**Which share of Zr replaced by Nb gives ZrSe2 (P2_1/c) the wanted maximum gap near the Fermi level**

Search log for ZrSe2 (P2_1/c): which share of Zr replaced by Nb gives a maximum gap near the Fermi level of 0.20 eV, with a tolerance of 0.02 eV? Each point is an r2SCAN calculation in the unnamed plane-wave code. Of all possible settings, only 0, 6.25, 12.5 and 25 % can be used in a run.

At 6.25 %, the first calculation returns 0.35 eV. Above target so far. To find out which way to go, the next run is at 25 % and gives 0.20 eV. Done after two runs: 25 % gives 0.20 eV, close enough to 0.20 eV.